**Finding the biaxial strain in the (100) plane that gives Al3Co2CuW2 (Pmmm) a chosen volume per atom**

The aim is to find the biaxial strain in the (100) plane at which Al3Co2CuW2 (Pmmm) has a volume per atom of 13.39 Å³, within 0.01 Å³. The runs were made with PBE in VASP. The choice is limited to -1.5, -0.75, 0, +0.75 and +1.5 %, since these are the only settings at which runs can be made.

A first run is made at +1.5 %. It gives 13.56 Å³. It is known that stretching a crystal usually gives it more volume. As the value obtained so far is too high, the search moves to 0 %, and the result there is 13.46 Å³.

The last two results, joined by a straight line, reach the target at about −1.05 %. A run at −0.75 %, the nearest setting, gives 13.40 Å³. Since this falls within the tolerance, the search is complete after three runs.

The following table records each of these runs in sequence, from the first to the last.

| strain (%) | volume per atom (Å³) |
|---|---|
| 1.5 | 13.56 |
| 0 | 13.46 |
| −0.75 | 13.40 |